Question: at which share of Si replaced by Pb does the volume per atom of Si3GeSnC3 (Pmm2) reach 16.91 Å³, within 0.40 Å³? Calculations with PBEsol in VASP answer it. Runs are possible only at the following settings: 0, 33.3, 66.7 and 100 %.

The search starts at 66.7 %, which gives 18.07 Å³.

Too high. With one run the direction is unknown, so a second run is made at 0 %. It gives 13.83 Å³.

The last two runs give a linear estimate of about 48 %. At 33.3 %, the nearest available setting, the result is 15.84 Å³.

No setting meets the target. 33.3 % and 66.7 % are neighbours whose results bracket 16.91 Å³, but neither lies within the tolerance. The closer is 33.3 %, with 15.84 Å³. A straight line between the two reaches 16.91 Å³ at about 49 %.